**Share of Co replaced by Ir needed for a given mean nearest-neighbour distance of CoSn (P6/mmm)**

Which share of Co replaced by Ir gives CoSn (P6/mmm) a mean nearest-neighbour distance of 2.6602 Å, within 0.0070 Å? Runs with PET-OMat-S in UPET are used to find it. Runs are available only at 0, 33.3, 66.7 and 100 %.

The first run, at 66.7 %, gives 2.6950 Å.

This is above the target. A second run at 33.3 % is needed to see the trend. It gives 2.6597 Å. This value lies close enough to the target of 2.6602 Å. The search is complete.